**Finding the biaxial strain in the (0001) plane that gives ZrSnTe4 (P3m1) a chosen in-plane stress**

For ZrSnTe4 (P3m1), we need the biaxial strain in the (0001) plane at which its in-plane stress comes to 0.600 GPa within 0.100 GPa. We find it with PBE+D3(BJ) runs in VASP 6.6.1. Only the settings -1.6, -0.8, +0.8 and +1.6 % are available for runs.

A first run at +1.6 % returns 1.186 GPa. It is known that more stretching needs more tensile stress. As the current value is too high, the search moves to -0.8 % and obtains -0.619 GPa.

Linearly, the last two runs point to about +0.82 %. Running at +0.8 %, the nearest available, yields 0.608 GPa. That is close enough to the target of 0.600 GPa, and the search stops here.